### Mean nearest-neighbour distance of BaTiO3 (cubic perovskite) as a function of strain along [111] under uniaxial stress

At what strain along [111] under uniaxial stress does the mean nearest-neighbour distance of BaTiO3 (cubic perovskite) come to 2.1558 Å, within 0.0005 Å? Calculations with PBEsol in Quantum ESPRESSO answer this. Values exist only at -1, 0, +1 and +2 %, with no intermediate settings.

The first run, at 0 %, gives 2.1539 Å.

With the current value too low, the search moves to +1 %, because stretching a crystal usually moves its atoms apart. This setting gives 2.1558 Å. This meets the target within the tolerance and concludes the search.